The biaxial strain in the (0001) plane at which Al2In3P5 (R3m) attains a chosen volume per atom

Using tblite with GFN1-xTB, we looked for the biaxial strain in the (0001) plane at which Al2In3P5 (R3m) attains a volume per atom of 24.7 Å³, accepting results within 0.1 Å³. Runs are available at -1.2, 0, +1.2 and +2.4 % and at no other settings.

Our first calculation was done at -1.2 %. It yields 23.9 Å³. The value so far is too low. Since stretching a crystal usually gives it more volume, the next run moved to 0 %, which gave 24.3 Å³. A straight line through the last two runs reaches the target at about +1.2 %. The nearest available setting is +1.2 %, which gives 24.7 Å³. This meets the target of 24.7 Å³ within the tolerance, which concludes the search.